The aim is to find, among 10 crystals that contain cadmium, one with an effective electron mass of 0.46 mₑ to within 0.02 mₑ. I compute the effective electron mass for one candidate at a time using vdW-DF-C09 in SIESTA 5.4.2. The band gap of each candidate is known from earlier calculations and is listed in the table below.

```
candidate           band gap (eV)
MgCdH4O4 (C2/m)              2.34
MgZnCd2Te4 (Cm)              1.15
Mg2Zn2CdSe5 (Imm2)           1.51
Cd2SeS (P3m1)                0.68
Cd4HgS5 (Cm)                 0.82
Mg2CdCl6 (P-31m)             4.27
CdSb2 (Pna2_1)               0.66
Zn2CdSnO4 (Pm)               1.27
CdTiO3 (I4/mcm)              1.79
Cd4HgSe5 (Cm)                0.30
```

Earlier results for crystals that contain cadmium show that those with a larger band gap mostly have a larger effective electron mass. I use this trend to guide the choice of the next candidate.

A first calculation for MgCdH4O4 yields 0.35 mₑ.

The result falls short of the target. I therefore choose Mg2CdCl6, whose band gap is larger at 4.27 eV, and obtain 0.46 mₑ.

This crystal matches the target of 0.46 mₑ within the tolerance, so it is the one I was looking for. The search took two runs.